For PbSe (rock salt), the biaxial strain in the (110) plane that gives a mean nearest-neighbour distance of 2.994 Å within 0.007 Å is determined with PBEsol, using VASP 6.6.1. No settings other than -2.4, -1.2, 0, +1.2 and +2.4 % can be used for runs.

At 0 %, a value of 3.051 Å is obtained in the first run.

Because stretching a crystal usually moves its atoms apart, and the value so far is too high, the search was moved to -2.4 %. A value of 2.978 Å was found.

The target lies between the results at -2.4 % and 0 %, so -1.2 % is run next. It gives 3.015 Å.

Between the adjacent settings -2.4 % and -1.2 % the result passes 2.994 Å, but neither run is within the tolerance. The search therefore ends with no setting found. 2.978 Å, for -2.4 %, is the closest value, and a straight line between the two results reaches 2.994 Å at about -1.9 %.